**Pressure needed for a given change in volume per atom in LaAl2 (cubic Laves)**

Target for LaAl2 (cubic Laves): change in volume per atom of −7.032 %, tolerance 0.300 %. The setting varied is pressure. Calculations use PBEsol in VASP. The available settings are 1.5, 3, 4.5 and 6 GPa, and no others can be run.

Run 1: 3 GPa, result −3.821 %.

Result too high, direction unknown. At 6 GPa: −7.053 %.

This is within tolerance of the target, so the search ends.

For exactly −7.032 %, interpolation gives about 5.98 GPa.